This workflow searches 13 crystals that contain oxygen for one whose cohesive energy equals 6.05 eV/atom to within 0.08 eV/atom, calculating candidates one after another with AFQMC in the unnamed code.

The table below lists the mean nearest-neighbour distance of each candidate, as known from earlier calculations.

```
candidate                  mean nearest-neighbour distance (Å)
MgO (CsCl type)                                          2.275
CaSiO3 (cubic perovskite)                                1.936
SrGeO3 (cubic perovskite)                                2.055
SrO (rock salt)                                          2.577
BaO (rock salt)                                          2.768
CaGeO3 (cubic perovskite)                                2.021
Li2O (antifluorite)                                      1.986
BeO (rock salt)                                          1.812
CaO (rock salt)                                          2.402
K2O (antifluorite)                                       2.762
SiPbO3 (cubic perovskite)                                2.000
BeO (zinc blende)                                        1.652
SrSiO3 (cubic perovskite)                                1.978
```

For crystals that contain oxygen, a larger mean nearest-neighbour distance has mostly been found together with a lower cohesive energy in earlier results. The search uses this to decide which candidate to calculate next.

The search starts with BaO, and the calculation gives 5.11 eV/atom.

This is too low, so the next candidate should have a smaller mean nearest-neighbour distance. The choice is CaO, whose mean nearest-neighbour distance is 2.402 Å, and it gives 5.51 eV/atom.

From the last two points, a linear estimate suggests a mean nearest-neighbour distance of roughly 1.908 Å. The candidate nearest to this is CaSiO3, with 1.936 Å, and its result is 6.09 eV/atom.

This crystal satisfies the target within the tolerance, which ends the search after three runs.